Target: a volume per atom of 10.60 Å³ for TiO2 (rutile), within 0.01 Å³, reached by adjusting the biaxial strain in the (100) plane. Method: PBE, in VASP. Calculations are available only at the following settings: -1.5, -0.75, 0, +0.75 and +1.5 %.

Starting at 0 %, the result is 10.68 Å³. Because stretching a crystal usually gives it more volume, a result that is too high tells us which side to search next. The protocol takes -0.75 % and obtains 10.62 Å³.

The direction was right and the step too short, so -1.5 % is tried next and yields 10.55 Å³. The search ends without a match. Between -1.5 % and -0.75 % there is no further setting, and the target of 10.60 Å³ lies between their results. Neither is close enough. The nearer result belongs to -0.75 %, namely 10.62 Å³. Interpolating linearly, the target would be reached at about -0.96 %.